This page records a search for the share of Ge replaced by Si that brings the volume per atom of Ge2Sn3 (Cm) to 30.866 Å³ (tolerance 0.090 Å³), using PET-OMat-S as implemented in UPET. Runs can be carried out at 0, 25, 50, 87.5 and 100 % and at no other settings.

The search begins at 0 %, where the result is 31.377 Å³.

With the first run at the outermost setting and its value too high, only settings on the opposite side are left to consider. The next run, at 25 %, gives 30.921 Å³.

This agrees with the target of 30.866 Å³ within the tolerance, and the search ends after two runs.